Calculations with PBEsol in VASP are used to determine the share of N replaced by C at which TaWN2 (Pmm2) has a volume per atom of 10.64 Å³, within 0.02 Å³. Runs can be carried out at 0, 25, 50, 75 and 100 %, and at no other settings.

Starting at 0 %, the calculation returns 10.36 Å³. Because the opening run at the extreme end of the range already produced a value below the target, the search could move in one direction only. At 50 % the result was 10.52 Å³.

Although the last step went the right way, it fell short, so the next run is made further on at 100 %. It yields 10.81 Å³. A straight line through the last two runs reaches the target at about 71 %. The nearest available setting is 75 %, which gives 10.64 Å³. That value is acceptable, and the search is complete.

A complete record of the runs, in the order they were made, is given below.

| share replaced (%) | volume per atom (Å³) |
|---|---|
| 0 | 10.36 |
| 50 | 10.52 |
| 100 | 10.81 |
| 75 | 10.64 |